# Matching a target elastic constant C11 within crystals that contain thallium

Among 9 crystals that contain thallium, you look for an elastic constant C11 of 37 GPa, with a tolerance of 2 GPa. The calculations run one by one in VASP with PBE. The table below lists the volume per atom of each candidate, taken from earlier calculations.

```
candidate,structure,volume per atom (Å³)
GaTlTe2,I4/mcm,32.3
Na2InTl,F-43m,27.1
YTl3,Cu3Au type,27.3
Tl2SnAs2S6,P-3,27.0
TlSbO3,R-3,20.2
TlSe,I4/mcm,30.5
CsTlBr3,cubic perovskite,40.5
Li2TlPb,Heusler,22.0
NaTl2,P6/mmm,30.3
```

For crystals that contain thallium, previous calculations show that volume per atom and elastic constant C11 mostly move in opposite directions. A larger volume per atom thus points to a lower elastic constant C11, and we choose accordingly.

1. The search begins with TlSbO3. The calculation yields an elastic constant C11 of 118 GPa.
2. Too high, so you choose GaTlTe2, whose volume per atom is larger at 32.3 Å³. The calculation gives 31 GPa.
3. The last two points suggest, on a straight line, a volume per atom of roughly 31.5 Å³. Among the remaining crystals TlSe is closest, at 30.5 Å³. Its result is 32 GPa.
4. A straight line through the two latest results reaches the target at a volume per atom of about 21.5 Å³. The best match left is Li2TlPb (22.0 Å³), and it yields 38 GPa.

The value is close enough to 37 GPa, so this crystal is the answer.